For Al3Ga2InN6 (P3m1), the biaxial strain in the (10-10) plane is sought at which the density comes to 5.050 g/cm³ (within 0.008 g/cm³). The runs use PBE in the unnamed plane-wave code. Only the settings -2.4, -1.6, -0.8 and 0 % are available for runs.

A first run at 0 % yields 4.891 g/cm³.

-1.6 % is chosen next, because the value is too low and stretching a crystal usually lowers its density. It gives 4.998 g/cm³.

A linear estimate from the last two runs gives about -2.38 %. The next run uses the nearest setting, -2.4 %, and gives 5.052 g/cm³.

This matches the target of 5.050 g/cm³ within the tolerance, so the search ends after three runs.